Among 12 crystals of space group P2_1/m, we looked for a band gap of 2.73 eV, within 0.10 eV. The band gap was computed with LDA in GPAW for one candidate at a time. Structural relaxation had been done with r2SCAN before these calculations. The table gives the mean atomic mass, known beforehand for all candidates.

```
candidate   mean atomic mass (u)
NbMo3                         95
BaTeO3                        63
SrSO3                         34
InBiS2                        97
In2O3                         56
Y2O3                          45
Ge2SnN4                       46
TiIrSi2                       74
NaHS                          19
Ti2Ni2SiGe                    52
PbSO3                         57
AlAu                         112
```

The choice of candidates followed a trend from earlier results for crystals of space group P2_1/m. In these, the band gap mostly falls as the mean atomic mass rises. The first calculation, for NbMo3, gives 0.00 eV. The result falls short of the target. Ge2SnN4, with its lower mean atomic mass of 46 u, gives 1.17 eV. To raise the result, we chose NaHS, whose mean atomic mass is lower (19 u). This gives 2.96 eV. The result exceeds the target. SrSO3, with its higher mean atomic mass of 34 u, gives 4.36 eV. With SrSO3, the value moved away from the target. The mean atomic mass is therefore not all that matters, and we continued the search. To lower the result, we chose Y2O3, whose mean atomic mass is higher (45 u). This gives 2.67 eV. The result is within the tolerance, so the search ends with this crystal after five runs.